Which of the crystals that contain magnesium has the wanted Young's modulus

Calculations with MACE-MPA-0 in MACE are used to search 8 crystals that contain magnesium. The target is a Young's modulus of 55 GPa, with a tolerance of 2 GPa. One candidate is calculated at a time. Each candidate's formation energy is available from earlier calculations. These values appear in the table that follows.

```
candidate         formation energy (eV/atom)
Mg2PbP2 (P-4m2)                       -0.277
MgSnTeS (P4/mmm)                      -0.619
Mg3Zn4O7 (R3m)                        -2.074
MgZn2CuO4 (Cm)                        -1.590
MgZnCd4O6 (P3m1)                      -1.446
Mg2MnS3 (I-4m2)                       -1.142
MgZnCd2O4 (Cm)                        -1.635
MgZn2CuO4 (Pm)                        -1.591
```

We draw on earlier results for crystals that contain magnesium. In these, a higher formation energy usually comes with a lower Young's modulus. The search is guided accordingly.

1. First, MgZn2CuO4 (Cm) is calculated. Its Young's modulus is 90 GPa.
2. This is too high. The next candidate should have a higher formation energy. We take Mg2PbP2, with a formation energy of -0.277 eV/atom. It gives 36 GPa.
3. A straight line through the two latest results suggests a formation energy of about -0.739 eV/atom. Since MgSnTeS lies nearest, at -0.619 eV/atom, it is calculated next. The value is 60 GPa.

The search ends here without a match. The results so far, together with the rule that guided the search, place the wanted crystal at a formation energy between -0.619 eV/atom and -0.277 eV/atom. None of the untried candidates lies in that range. The closest result was that of MgSnTeS, at 60 GPa.